Screening crystals that contain indium for a target band gap

The question addressed is which of 10 crystals that contain indium reaches a band gap of 1.1 eV, within 0.1 eV. The band gap is obtained candidate by candidate from PW91 calculations in FLEUR MaX-R8.1. The geometries were taken from an earlier relaxation with PBEsol. The following table gives the known mean atomic mass for every candidate.

<table>
<tr><th>candidate</th><th>mean atomic mass (u)</th></tr>
<tr><td>Sc3AlInN5 (Imm2)</td><td>35</td></tr>
<tr><td>AlGa2InO6 (R3)</td><td>38</td></tr>
<tr><td>YIn3 (Cu3Au type)</td><td>108</td></tr>
<tr><td>Sc3InN4 (R-3m)</td><td>38</td></tr>
<tr><td>In3Au2Pd (P3m1)</td><td>141</td></tr>
<tr><td>InAu2HgSn (P-6m2)</td><td>166</td></tr>
<tr><td>InSe (Pnnm)</td><td>97</td></tr>
<tr><td>YSc2In2N5 (R3m)</td><td>48</td></tr>
<tr><td>InCuO2 (P6_3/mmc)</td><td>53</td></tr>
<tr><td>GaInSb2 (P3m1)</td><td>107</td></tr>
</table>

In earlier results for crystals that contain indium, the crystals with a higher mean atomic mass mostly have a smaller band gap. The search makes use of this.

Starting with YIn3, one obtains a band gap of 0.0 eV. The value is below the target. A lower mean atomic mass is therefore sought, and YSc2In2N5 (48 u) is calculated next, giving 0.9 eV. A straight line through the last two results puts the target at a mean atomic mass of about 35 u. Of the remaining candidates, Sc3AlInN5 comes closest, at 35 u, and gives 1.1 eV. This crystal therefore meets the target of 1.1 eV, and the search concludes after three runs.